The task was to find which of 14 crystals of space group P4mm had a maximum zone-centre phonon frequency without LO shift of 299.5 cm⁻¹, within 20.0 cm⁻¹. The maximum zone-centre phonon frequency without LO shift was calculated with PET-MAD-S 1.6 in UPET 0.3.1 for one candidate at a time.

From earlier calculations, the mean nearest-neighbour distance of every candidate was already known. These values are listed below.

| candidate | mean nearest-neighbour distance (Å) |
|---|---|
| Mg2Ag2CS | 2.26 |
| Zr2Ge2PI | 2.73 |
| YNbCu2Si4 | 2.52 |
| Ag3Au2Pd3 | 2.82 |
| Nb2Ge2BiSb | 2.78 |
| Zr2Ge2PCl | 2.70 |
| Nb2Mo2Si7Ge | 2.60 |
| NaSr2SiI | 3.04 |
| Rb2Na2PBr | 3.08 |
| Nb2CuAg | 2.74 |
| In3Au3Sb2N2 | 2.40 |
| La2Pd3IrSn4 | 2.80 |
| WMoO6 | 1.80 |
| ScAl2GaN4 | 2.00 |

Among crystals of space group P4mm, a larger mean nearest-neighbour distance had mostly come with a lower maximum zone-centre phonon frequency without LO shift in earlier results, so this trend was followed when picking candidates.

The first calculation was for Nb2Ge2BiSb, and the result was 233.0 cm⁻¹. To bring the value up, a candidate with a smaller mean nearest-neighbour distance was needed. The choice was Zr2Ge2PCl, at 2.70 Å, and its result was 285.9 cm⁻¹. This identified the crystal that had been sought, so no more candidates were checked.